**Matching a wanted mean nearest-neighbour distance within crystals of space group P3m1**

The aim is to find, among 11 crystals of space group P3m1, one with a mean nearest-neighbour distance of 2.68 Å to within 0.02 Å. Each candidate is calculated in turn with r2SCAN in VASP.

For every candidate, the mean atomic mass is known beforehand and given below.

```
candidate    mean atomic mass (u)
ZrTa5CN5                    89.83
AlIn2AsN2                   59.93
Mg2Cd4Se3S3                 69.28
LaAgSO                      73.71
NiTeSe                      88.42
Hg6Te2Se3S                 143.98
CoNi2Pd3Si3                 64.43
Ru3Mo                       99.79
AlWCN                       59.21
AlIn5N6                     57.09
Hf3Cr3C4                    73.95
```

The choice is guided by earlier results for crystals of space group P3m1: where the mean atomic mass is higher, the mean nearest-neighbour distance is mostly larger as well.

The calculation for AlIn5N6, the first candidate, yields a mean nearest-neighbour distance of 2.09 Å.

This is too low, so the next candidate has a higher mean atomic mass: Ru3Mo, with 99.79 u. It gives 2.67 Å.

With this, the crystal that was looked for is found.